Looking for the thickness of a hydrogen-capped film with (110) faces that gives SnC (zinc blende) a band gap of 2.9 eV (within 0.1 eV). Using HSE06@PBE in GPAW. Relaxation was done separately, with PBEsol. We can compute at 3.6, 5.3, 7.1 and 8.9 Å and at no other settings.

First run at 8.9 Å: 2.5 eV. Too low at the first run, which sat at the edge of the settings. So we can only go one way. The next run uses 5.3 Å. Result: 3.1 eV.

Target lies between the results at 5.3 Å and 8.9 Å. Next: 7.1 Å, in between. It gives 2.9 eV. This is within the tolerance of the target. The search ends.